# Finding the biaxial strain in the (001) plane that gives Al2Se2BrCl (Pmm2) the wanted band gap

For Al2Se2BrCl (Pmm2), I'm looking for the biaxial strain in the (001) plane that gives a band gap of 0.94 eV ± 0.03 eV, using LDA in Elk 10.4.9. The geometries used here were relaxed with PBE+D3(BJ) first. Calculations were possible at -2.4, -1.2, 0, +1.2 and +2.4 %, and at no other settings.

Starting point +1.2 %, result 1.24 eV.

That's too high, and one run doesn't show which way to go, so the next is at 0 %. It gives 1.10 eV.

The last two runs, joined by a straight line, hit the target at roughly −1.4 %. −1.2 % is the nearest setting I can use, and it gives 0.96 eV.

Good enough. The search ends here, after three runs in total.